Searching crystals of space group Cmcm for one with the wanted mean nearest-neighbour distance

I went looking among 12 crystals of space group Cmcm for one with a mean nearest-neighbour distance of 1.88 Å (tolerance 0.03 Å), running SevenNet with SevenNet-l3i5 on one candidate after another.

Here are the candidates with their mean atomic mass, which I had beforehand:

| candidate | mean atomic mass (u) |
|---|---|
| HfSi2 | 78.2 |
| CaHf2O5 | 59.6 |
| MgGe2O5 | 31.2 |
| LuRe2SiC | 117.5 |
| MgSeO4 | 27.9 |
| Sb3N5 | 54.4 |
| TiCo2Mo2Si3 | 55.2 |
| SrMgTeO | 63.9 |
| CaC2 | 21.4 |
| ZrHf2C3 | 80.7 |
| SrSi | 57.9 |
| Nb3N5 | 43.6 |

I chose with one rule in mind: for crystals of space group Cmcm, earlier results show the mean atomic mass and the mean nearest-neighbour distance mostly rise together, so a higher mean atomic mass points to a larger mean nearest-neighbour distance.

I began with LuRe2SiC and found a mean nearest-neighbour distance of 2.20 Å. Too high. Next I took ZrHf2C3, whose mean atomic mass is lower (80.7 u), and got 2.33 Å. With ZrHf2C3 I ended up further from the target, which the rule of thumb didn't predict. Other factors besides mean atomic mass must matter. I kept going. We need a lower value and therefore a lower mean atomic mass. The next candidate, Nb3N5 (43.6 u), yields 2.01 Å. Following a straight line through the last two results, the target lies at a mean atomic mass of about 28.5 u. The nearest crystal left is MgSeO4 (27.9 u), and its result was 1.73 Å. A straight line through the last two results puts the target at a mean atomic mass of about 36.3 u. Of the crystals left, MgGe2O5 comes nearest (31.2 u), and it gave 1.88 Å. So this one fits, and I did not need to look further.